We searched for the pressure that brought the lattice parameter a of ZnSe (zinc blende) to 5.667 Å, within 0.003 Å, using Stillinger-Weber calculations in LAMMPS. Only the settings 0, 0.5, 1 and 2 GPa were accessible to the calculations.

The search began with a run at 2 GPa and a result of 5.611 Å. The next setting followed from physics: pressure usually shortens the lattice parameters. As the value was too low, we ran 1 GPa, which gave 5.639 Å. A straight line through the last two runs reached the target at about 0.00 GPa. The nearest available setting was 0 GPa, which gave 5.669 Å. That result was close enough to 5.667 Å, so the search stopped after three runs.